### Target mean nearest-neighbour distance for Si (C2/m): search over biaxial strain in the (010) plane

At which biaxial strain in the (010) plane does the mean nearest-neighbour distance of Si (C2/m) come to 2.3720 Å, within 0.0010 Å? Calculations with Stillinger-Weber in LAMMPS are used to answer this. Calculations are available only at the following settings: 0, +1.2, +2.4 and +3.6 %.

At 0 %, the first run yields 2.3563 Å.

It is known that stretching a crystal usually moves its atoms apart. As the value was too low, the search moved to +2.4 %, and the result was 2.3717 Å. This lies within the tolerance of the target value, and the search ends here.